In this example, the question is which of 12 crystals that contain magnesium has a band gap of 5.091 eV, within 0.100 eV. We calculate the band gap for one candidate at a time, using PBEsol in GPAW.

Before we start, let's look at the mean nearest-neighbour distance of each candidate, as found in earlier calculations.

```
candidate            mean nearest-neighbour distance (Å)
MgAu3 (Cu3Au type)                                 2.893
MgSn (rock salt)                                   2.949
MgZn2 (cubic Laves)                                2.710
Mg3Au (P6_3/mmc)                                   2.726
MgZnTeSe (P3m1)                                    2.524
MgHfO3 (R3c)                                       2.039
MgZn2CdSe2S2 (Cm)                                  2.395
MgSn2Br6 (P-31m)                                   2.753
Mg3ZnO4 (Pm-3m)                                    2.116
MgS (P4_2/mnm)                                     2.427
MgAl2S4 (spinel)                                   2.415
MgZnO2 (Pmm2)                                      1.971
```

For crystals that contain magnesium, earlier results show a common pattern: when the mean nearest-neighbour distance is larger, the band gap is mostly smaller. Let's use that to pick candidates.

1. As a first try, MgS gives 3.281 eV.
2. This is too low, so a crystal with a smaller mean nearest-neighbour distance is taken next: MgHfO3, with 2.039 Å. It gives 5.129 eV.

This is the crystal we were looking for, so the search is finished.